Among 11 crystals of space group Pm that contain germanium, a crystal with a formation energy of -0.54 eV/atom, within 0.03 eV/atom, is sought. Calculations with PBEsol in VASP are carried out for one candidate after another.

Earlier calculations provide the volume per atom of every candidate. The values are shown below.

| candidate | volume per atom (Å³) |
|---|---|
| Ge2SnPb | 29.753 |
| Si5Ge7 | 21.536 |
| NiPt7Si5Ge3 | 15.030 |
| Ge2Sn2SeS3 | 22.283 |
| Si7Ge8Sn | 22.045 |
| ZrGe2SnO6 | 13.705 |
| Si3Ge2PbN8 | 12.109 |
| CoNi2Si2Ge | 11.670 |
| Si4Ge3Sn | 22.514 |
| Pd2Ir2Si3Ge | 14.743 |
| Ti2Ni2Si3Ge | 13.580 |

Among crystals of space group Pm that contain germanium, a larger volume per atom has mostly been found together with a higher formation energy in earlier results, and the selection was guided accordingly. The first candidate is ZrGe2SnO6, and its formation energy comes out as -1.88 eV/atom. The last value lies below the target. Moving to a larger volume per atom, Ge2SnPb (29.753 Å³) is calculated, and 0.19 eV/atom is obtained. A straight line through the last two results puts the target at a volume per atom of about 24.094 Å³. Of the remaining candidates, Si4Ge3Sn comes closest (22.514 Å³), and it gives 0.07 eV/atom. Since the value is too high, a candidate with a smaller volume per atom is chosen. NiPt7Si5Ge3 (15.030 Å³) gives -0.63 eV/atom. A crystal with a larger volume per atom is required, as the last value is too low. Si5Ge7, whose volume per atom is 21.536 Å³, yields 0.01 eV/atom. Outcome of the search: no match found. The interval from 15.030 Å³ to 21.536 Å³ in volume per atom was pointed to by the data and by the selection rule, and no untried candidate is located there. The closest value, -0.63 eV/atom, belongs to NiPt7Si5Ge3.